## Screening of films with (100) faces that contain tellurium for a chosen ionisation energy

This search looks through 9 films with (100) faces that contain tellurium for an ionisation energy of 5.23 eV, within 0.05 eV. I ran LDA calculations in GPAW 26.7.0 for one candidate after another. I start from the band gap of the candidates, which earlier calculations have already determined. The values are listed below.

| candidate | crystal structure | film | band gap (eV) |
|---|---|---|---|
| GeTe(100) | – | 12 Å, Ge at the surface | 0.39 |
| ZnHg4Te5(100) | Imm2 | 4.5 Å | 1.44 |
| Sc2GeTe2Se2(100) | Imm2 | 5.6 Å | 0.48 |
| BaCuTeF(100) | P4/nmm | 4.3 Å | 0.82 |
| ScIn3Te2Se2(100) | – | 8 Å, Se at the surface | 0.82 |
| Bi2TeO2(100) | I4/mmm | 3.9 Å | 0.82 |
| ScIn3Te4(100) | I-42m | 4.1 Å | 0.64 |
| ScIn3Te2S2(100) | – | 8 Å, S at the surface | 0.86 |
| Ag2HgSiTe4(100) | I-42m | 12.4 Å | 0.86 |

Earlier results for films with (100) faces that contain tellurium show that those with a larger band gap mostly have a higher ionisation energy. I use this to guide the choice. I began with Ag2HgSiTe4(100), whose ionisation energy I calculated as 5.56 eV. To bring the value down, I picked ScIn3Te4(100), with a smaller band gap (0.64 eV), and got 5.20 eV. This crystal is the one I was looking for.